For BSb (zinc blende), the share of Sb replaced by P is varied until the lattice parameter a comes to 4.840 Å within 0.040 Å. Runs use VASP with LDA. Runs are possible only at 0, 25, 50, 75 and 100 %.

At 25 %, the first calculation gives 5.025 Å. The result lies above the target, and a single run gives no direction. The run at 75 % gives 4.676 Å. Drawing a straight line through the last two runs puts the target at about 52 %. The run at 50 %, nearest to it, gives 4.851 Å. This meets the target 4.840 Å within the tolerance. The search ends here, after three runs.